### Ba2ZrTiO6 (Fm-3m): volume per atom against biaxial strain in the (110) plane

Ba2ZrTiO6 (Fm-3m): vary biaxial strain in the (110) plane until the volume per atom is 13.21 Å³ (tolerance 0.03 Å³). Calculated with PBEsol using the unnamed plane-wave code. Runs are available only at -1.6, -0.8, 0, +0.8 and +1.6 %.

The first calculation, at +1.6 %, gives 13.79 Å³. Value so far is too high. Since stretching a crystal usually gives it more volume, the next setting is 0 %, which gives 13.49 Å³.

Estimate by straight line: -1.49 %. Next run at -1.6 %: 13.21 Å³. The result is close enough to 13.21 Å³. Search ends.